Problem: at which biaxial strain in the (11-20) plane does the minimum direct gap of LiTaO3 (R3c) reach 3.61 eV, within 0.02 eV? Calculations with PBEsol in VASP 6.6.1 answer this. At settings other than -2.4, -1.2, 0, +1.2 and +2.4 %, no runs are possible.

Starting at 0 %, the result is 3.72 eV. One run cannot tell which way lowers the value, so the next is at +1.2 %. It gives 3.61 eV. The search therefore ends here, after two runs, with a result close enough to 3.61 eV.